The aim was to find, among 10 sheets that contain hafnium, one whose band gap is 1.108 eV to within 0.060 eV. I used r2SCAN+D3(BJ) in GPAW and calculated one candidate at a time. Earlier calculations give the mean nearest-neighbour distance of all candidates, as listed below.

```
candidate	form	mean nearest-neighbour distance (Å)
HfSeS	parallel, Se over S	2.585
Hf2TeSeS2	2 layers	2.617
HfS2	3 layers	2.542
ZrHfS4	2 layers	2.546
HfTe2	single layer	2.883
Hf2SeS3	single layer	2.561
Hf3SeS5	single layer	2.556
HfTiTe2Se2	single layer	2.656
HfTeSe	turned 180°, Se over Hf	2.739
HfSe2	3 layers	2.668
```

I relied on a trend seen in earlier results for sheets that contain hafnium: where the mean nearest-neighbour distance is larger, the band gap mostly falls.

A first run for HfS2 gives 1.553 eV. The result lies above the target, so the next candidate was Hf2TeSeS2, with a larger mean nearest-neighbour distance of 2.617 Å. Its result is 0.311 eV. A straight line through the last two results puts the target at a mean nearest-neighbour distance of about 2.569 Å. Of the remaining candidates, Hf2SeS3 comes closest (2.561 Å), and it gives 1.285 eV. The linear estimate from the last two results is a mean nearest-neighbour distance of about 2.571 Å. Among the remaining crystals, HfSeS with 2.585 Å is nearest, and its result is 1.085 eV. This crystal is the one I was looking for.